The question is which of 11 point defects in crystals that contain magnesium reaches a maximum gap near the Fermi level of 2.42 eV, with a tolerance of 0.09 eV. Candidates are calculated individually with r2SCAN in VASP 6.6.1. The change in volume per atom of each candidate is known from earlier calculations and is listed below.

```
candidate   crystal structure                      defect  change in volume (%)
MgZn2O3                    R3  Cu-doped, cell of 24 atoms                  -0.1
MgPbSe2                  R-3m  Ag-doped, cell of 28 atoms                  -0.2
MgZn3O4                  P3m1  Mn-doped, cell of 32 atoms                   0.7
MgZn5O6                  C222  Cu-doped, cell of 24 atoms                  -0.4
Mg3In2SiO8                 Cm  Br-doped, cell of 28 atoms                  12.1
Mg2Cd2Te3S               Pmm2  In-doped, cell of 32 atoms                   1.1
Mg2SeS                    R3m  In-doped, cell of 28 atoms                   2.0
MgPbTeSe                  R3m  Bi-doped, cell of 28 atoms                   0.1
MgGeN2                 Pna2_1  In-doped, cell of 32 atoms                   2.8
MgZnCd2Se4               Amm2  Na-doped, cell of 32 atoms                   1.1
CsMgF3       cubic perovskite                      25% In                   7.7
```

The choice is guided by earlier results for point defects in crystals that contain magnesium: a larger maximum gap near the Fermi level is mostly found where the change in volume per atom is larger. For the first candidate, CsMgF3 with 25% In, the maximum gap near the Fermi level comes out as 3.44 eV. Above target. Next is In-doped MgGeN2, chosen for its smaller change in volume per atom (2.8 %), with the result 2.80 eV. On a linear estimate, the target corresponds to a change in volume per atom of about -0.1 %. Among the candidates not yet tried, Cu-doped MgZn2O3 is closest with -0.1 %. Its result is 0.80 eV. Joining the two most recent results by a straight line indicates a change in volume per atom of about 2.2 %. Among those left, In-doped Mg2SeS (2.0 %) lies nearest and gives 2.00 eV. The search ends without a match. Judging from the results so far and the rule guiding the search, the wanted crystal should have a change in volume per atom between 2.0 % and 2.8 %, but none of the remaining candidates falls in that range. The closest result was that of In-doped MgGeN2, at 2.80 eV.